Search over 12 crystals that contain nickel for a shear modulus of 22 GPa, within 2 GPa. Method: PET-OMat-S. Program: UPET. One candidate per run. The volume per atom of each candidate is known from earlier calculations. The table lists them.

```
candidate              volume per atom (Å³)
Ni2SiGe (P2_1)                       12.333
ZrNi2PdSi4 (Pm)                      14.376
FeCo2NiB2 (Fmm2)                      8.791
CoNi12PdPt2 (Fmm2)                   11.788
MgNiTe4 (P2_1/c)                     25.875
Al6Co2NiCuPt2 (Pmm2)                 13.075
TiTaAl3Ni3 (R3m)                     13.754
VNi2Si (Pmm2)                        11.597
Co5Ni4Ag (P3m1)                      11.572
LaNiBi (half-Heusler)                25.452
Co2NiAuSn4 (P2/m)                    18.666
MnFeNi4Pd2 (P-4m2)                   12.442
```

For crystals that contain nickel, earlier results indicate that the shear modulus is mostly lower where the volume per atom is larger. The search uses this to decide which candidate to try.

First candidate: VNi2Si, with 52 GPa. That is too high. So the next candidate has a larger volume per atom: Co2NiAuSn4, with 18.666 Å³. It gives 38 GPa. Too high. Next is a crystal with a larger volume per atom, LaNiBi at 25.452 Å³. Result: 37 GPa. Too high, so the search moves to a larger volume per atom. MgNiTe4 has 25.875 Å³ and gives 22 GPa. This is the one that was looked for, with the target of 22 GPa met.